This search covers 15 crystals of space group P1. It seeks a band gap of 5.53 eV (tolerance 0.20 eV) and calculates it with r2SCAN in VASP 6.6.1 for one candidate at a time. Structures were relaxed beforehand with PBEsol.

Already available for all candidates is the mean atomic mass:

```json
[
  {"candidate": "ZrHf2TiO8", "mean atomic mass (u)": 52.01},
  {"candidate": "Mg3Zn2CdO6", "mean atomic mass (u)": 34.34},
  {"candidate": "AlGaIn4P6", "mean atomic mass (u)": 61.82},
  {"candidate": "SiGeC2O8", "mean atomic mass (u)": 21.06},
  {"candidate": "HfSi2Ge2SnN8", "mean atomic mass (u)": 43.62},
  {"candidate": "ScInSiGeO7", "mean atomic mass (u)": 33.86},
  {"candidate": "K2Li8NbSbO10", "mean atomic mass (u)": 23.11},
  {"candidate": "Al12BiSb2As3P6", "mean atomic mass (u)": 49.45},
  {"candidate": "KCrSbAsS7", "mean atomic mass (u)": 46.56},
  {"candidate": "In4BiAsP2", "mean atomic mass (u)": 100.64},
  {"candidate": "Si20Ge2SnPb", "mean atomic mass (u)": 43.04},
  {"candidate": "Si3GeSnC", "mean atomic mass (u)": 47.93},
  {"candidate": "Mg2WMoH4O10", "mean atomic mass (u)": 27.36},
  {"candidate": "Ba4SiGe3O12", "mean atomic mass (u)": 49.36},
  {"candidate": "GaIn3Te3Se", "mean atomic mass (u)": 109.49}
]
```

Earlier results for crystals of space group P1 show that those with a higher mean atomic mass mostly have a smaller band gap. This guides the choice here.

Calculated first, K2Li8NbSbO10 has a band gap of 4.27 eV. Too low, so next is SiGeC2O8, with its lower mean atomic mass (21.06 u). It comes out at 5.40 eV. That matches the target of 5.53 eV, so this is the crystal sought. The search ends after two runs.